### Matching a set Young's modulus within a group of crystals that contain zirconium

The search looks among 14 crystals that contain zirconium for one with a Young's modulus of 70.3 GPa, within 10.0 GPa. Each candidate is calculated in turn with SevenNet-0 in SevenNet.

Earlier calculations provide the formation energy of all candidates. They are collected in the table below.

| candidate | structure | formation energy (eV/atom) |
|---|---|---|
| ZrHfSnO6 | P3m1 | −2.75 |
| ZrTaSi2Ge2 | C2 | −0.45 |
| Zr2N2O | I4/mmm | −2.03 |
| Zr6ZnCu | Pm-3 | −0.05 |
| Ba4Zr2Hf2S11O | I4/mmm | −1.95 |
| ZrSi2SnO8 | Immm | −2.42 |
| Zr4AlInC2 | P-6m2 | −0.71 |
| Zr2VW3 | Cmmm | −0.01 |
| Zr6Ga2Ag | P-62m | −0.24 |
| Zr2TeN | P4/mmm | −0.33 |
| Zr6C5N | P-3m1 | −1.02 |
| ZrPbS2F2 | P4mm | −1.88 |
| Ba4Zr2TiNbO12 | I4/mmm | −3.12 |
| ZrHfSeC | R3m | −1.21 |

Among crystals that contain zirconium, a higher formation energy mostly goes with a lower Young's modulus, according to earlier results. The search made use of this.

The search starts with ZrHfSnO6. The result is 225.8 GPa.

This lies above the target. A higher formation energy is needed. Zr6C5N has −1.02 eV/atom and gives 347.8 GPa.

The result for Zr6C5N goes against the rule of thumb. It lies further from the target. Factors other than the formation energy matter as well. The search goes on. Since the value is too high, the next candidate should have a higher formation energy. Zr2VW3 (−0.01 eV/atom) is chosen and gives 77.0 GPa.

This is the crystal that was looked for. No further crystals were checked.